At which strain along [0001] under uniaxial stress does the density of NbN (WC type) come to 8.400 g/cm³, within 0.008 g/cm³? This is determined here with PBEsol calculations carried out in VASP. It should be kept in mind that the runs are restricted to the settings -1, 0, +1 and +2 %.

The search begins at +2 %, where the result is 8.235 g/cm³. So far the value is too low. Since stretching a crystal usually lowers its density, the next setting should lie on the side that corrects this, and 0 % was chosen. It gave 8.341 g/cm³. The last two runs define a straight line that crosses the target at about -1.1 %. Of the available settings, -1 % is closest, and it yields 8.395 g/cm³. With this result the target of 8.400 g/cm³ is met within the tolerance, and the search ends.